Which of 9 crystals that contain indium has a band gap of 1.0 eV, within 0.1 eV? This is answered by calculating the band gap of one candidate at a time, with r2SCAN in VASP 6.6.1. The search uses the mean atomic mass of each candidate, already known and given in this table.

| candidate | structure | mean atomic mass (u) |
|---|---|---|
| Y2ScInN4 | Cmme | 49 |
| In2CdO4 | spinel | 58 |
| VInO4 | Cmcm | 38 |
| InAsS4 | I-4 | 53 |
| InAgSn2 | C2/m | 115 |
| GaInAsP | P3m1 | 73 |
| In2SbAs | P-6m2 | 107 |
| GaIn3P4 | Pm | 67 |
| Sr2TaInO6 | C2/m | 57 |

Among crystals that contain indium, earlier results suggest that the band gap mostly falls as the mean atomic mass rises. The search uses this to choose the next candidate. The search begins with GaInAsP, which gives 0.3 eV. That is below the target. The next candidate therefore has a lower mean atomic mass: In2CdO4, at 58 u, which gives 1.5 eV. Drawing a straight line through the last two points gives a mean atomic mass of roughly 64 u for the target, and the nearest remaining candidate, GaIn3P4 (67 u), yields 1.1 eV. This crystal fits the search, and no further candidates are needed.